Screening crystals that contain oxygen by transverse speed of sound

The task is to find which of 12 crystals that contain oxygen has a transverse speed of sound of 2.351 km/s, to within 0.090 km/s. Calculations with PET-OMAD-S in UPET 0.3.1 give the transverse speed of sound of one candidate at a time. We already know the mean atomic mass of every candidate and list it below.

<table>
<tr><th>candidate</th><th>mean atomic mass (u)</th></tr>
<tr><td>WMoO4 (Cmmm)</td><td>57.30</td></tr>
<tr><td>LaOF (R-3m)</td><td>57.97</td></tr>
<tr><td>K2TaVO6 (Fm-3m)</td><td>40.61</td></tr>
<tr><td>WMoO6 (Fm-3m)</td><td>46.97</td></tr>
<tr><td>LiIO3 (P6_3)</td><td>36.37</td></tr>
<tr><td>Y2O3 (P-3m1)</td><td>45.16</td></tr>
<tr><td>Ba3In2Cl2O5 (I4/mmm)</td><td>66.04</td></tr>
<tr><td>WMoO6 (P6/mmm)</td><td>46.97</td></tr>
<tr><td>LuBi2IO4 (P4/mmm)</td><td>97.98</td></tr>
<tr><td>NaLi2Co3O6 (C2/m)</td><td>25.81</td></tr>
<tr><td>SiGe3O8 (Immm)</td><td>31.16</td></tr>
<tr><td>SrSb2O6 (P-31m)</td><td>47.46</td></tr>
</table>

The search draws on a trend among crystals that contain oxygen: in earlier results, those with a higher mean atomic mass mostly show a lower transverse speed of sound. First in line is WMoO6 (P6/mmm), with a calculated transverse speed of sound of 4.522 km/s. The value lies above the target, and LuBi2IO4, with a higher mean atomic mass of 97.98 u, comes next. The calculation yields 2.115 km/s. Since the value is too low, the search moves to Ba3In2Cl2O5, whose mean atomic mass is lower at 66.04 u. Its result is 2.321 km/s. With this result, the search has found the crystal it looks for.